Which share of N replaced by C brings TaNb4N5 (Amm2) to the wanted density

To find the share of N replaced by C at which the density of TaNb4N5 (Amm2) comes to 8.74 g/cm³ (within 0.03 g/cm³), I did a series of PBE calculations with VASP. Runs are possible at 0, 40, 60, 80 and 100 % and at no setting in between.

The first run, at 80 %, gave 8.90 g/cm³. The value was above the target, so I added a run at 100 % to see the direction. That gave 8.75 g/cm³. This lands close enough to the target of 8.74 g/cm³, and the search ended after two runs.